Finding the biaxial strain in the (110) plane at which Hf3TiCN3 (P4mm) reaches a target in-plane stress

We look for the biaxial strain in the (110) plane at which Hf3TiCN3 (P4mm) has an in-plane stress of −14.3 GPa. A difference of 1.0 GPa is allowed. The runs use r2SCAN in VASP. Only a fixed set of settings can be used. These are -2, -1, +1 and +2 %.

Our first calculation is at −1 %. It yields −6.8 GPa. With the value too high, and knowing that more stretching needs more tensile stress, we choose −2 %. This run gives −14.5 GPa. The result lies within the tolerance of the target value. We stop.